To identify which of 10 sheets that contain sulfur has an ionisation energy of 5.8 eV within 0.1 eV, we calculate the candidates one at a time with PBEsol in GPAW 26.7.0. The structures come from a prior relaxation with r2SCAN. Earlier calculations report the band gap of all candidates, and the table below summarises these values.

\begin{tabular}{lr}
\hline
candidate & band gap (eV) \\
\hline
Zr3TiS8 & 0.68 \\
Zr3PtSeS7 & 0.63 \\
Al3TeSeS & 1.73 \\
Pt2SnSe4S2 & 1.70 \\
Zr4SeS7 & 0.89 \\
In3TeSeS & 1.39 \\
Ga3TeSeS & 1.69 \\
W2MoS6 & 1.57 \\
Sb2S2O & 1.90 \\
BiSbS3 & 0.80 \\
\hline
\end{tabular}

In earlier results for sheets that contain sulfur, the ionisation energy is mostly lower where the band gap is larger. This guides which candidate we examine next.

We start with Zr4SeS7, whose ionisation energy comes out at 6.3 eV. To bring the value down, we select W2MoS6, whose band gap of 1.57 eV is larger, and obtain 5.8 eV. This crystal therefore matches the target of 5.8 eV, and the search stops after two runs.